### Band gap of GaP (wurtzite) as a function of biaxial strain in the (0001) plane

The aim is to find the biaxial strain in the (0001) plane for which GaP (wurtzite) has a band gap of 1.847 eV, with a tolerance of 0.030 eV. Each run is a calculation with HSE06@PBE in GPAW. The structures used here are not relaxed with the same method. They were relaxed earlier with PBE. Keep in mind that runs exist for 0, +1, +2 and +3 % only.

The first run, at 0 %, gives 2.034 eV. The first run was made at an extreme setting, and the result was above the target. Only one side of the range is left to try. With +1 % the value is 1.849 eV. With this result the target of 1.847 eV is met, and the search ends.